The aim is to find the share of In replaced by Mg at which GaIn3 (I4/mmm) has a density of 6.9 g/cm³, to within 0.2 g/cm³. Calculations were carried out with MACE-MPA-0 in MACE. Calculations are available only at 0, 33.3, 66.7, 83.3 and 100 %.

The first run, at 33.3 %, gives 5.8 g/cm³. Being below the target, the first value does not by itself indicate how to proceed, so 66.7 % is tried next and gives 4.4 g/cm³. From a linear estimate based on the last two runs, about 7 % is expected to give the target. The calculation is therefore run at 0 % and returns 6.8 g/cm³. The tolerance is satisfied with this run, which concludes the search after three runs.